Our aim is to find the biaxial strain in the (001) plane at which NbMoN2 (Pmm2) has a density of 8.948 g/cm³, within 0.020 g/cm³. To this end we carry out a series of PBEsol calculations in GPAW 26.7.0. Here the choice is limited: a run can be performed at -3.6, -2.4, -1.2 and 0 %, and at no other setting.

The search opens with a run at -3.6 %, which gives 9.261 g/cm³. To correct a value that is too high, we use the fact that stretching a crystal usually lowers its density. It points to -2.4 % as the next setting, for which we find 9.108 g/cm³. Fitting a straight line to the last two points, we expect the target at about -1.1 %, so the next run is at -1.2 %, the nearest available setting. It yields 8.959 g/cm³. The result therefore lies close enough to the target of 8.948 g/cm³, and we stop after three runs.